Runs with r2SCAN in VASP determine at which strain along [0001] under uniaxial stress the volume per atom of ScAlInN3 (P3m1) comes to 13.589 Å³, within 0.010 Å³. No settings other than -2.4, -1.2, 0, +1.2 and +2.4 % are available for runs.

First run at 0 %: 13.469 Å³. The current value is too low. It is known that stretching a crystal usually gives it more volume. The next setting is therefore +2.4 %, giving 13.590 Å³.

This meets the target within the tolerance. The search ends after two runs. Interpolation between the runs puts exactly 13.589 Å³ at about +2.38 %.